# Adjusting pressure to reach a set volume per atom for MgCd2SnO4 (P4mm)

Task: find the pressure at which the volume per atom of MgCd2SnO4 (P4mm) reaches 13.89 Å³, within 0.10 Å³. Calculations use PBE in the unnamed plane-wave code. The search is confined to 0, 2.5, 5, 7.5 and 10 GPa, since runs are possible at these settings only.

Starting at 0 GPa, the result is 15.44 Å³.

Status: the value is too high. It is known that pressure lowers the volume per atom. Setting 5 GPa lies on the side this indicates, and its result is 13.85 Å³. That meets the target of 13.89 Å³ within the set tolerance, so no further runs are needed.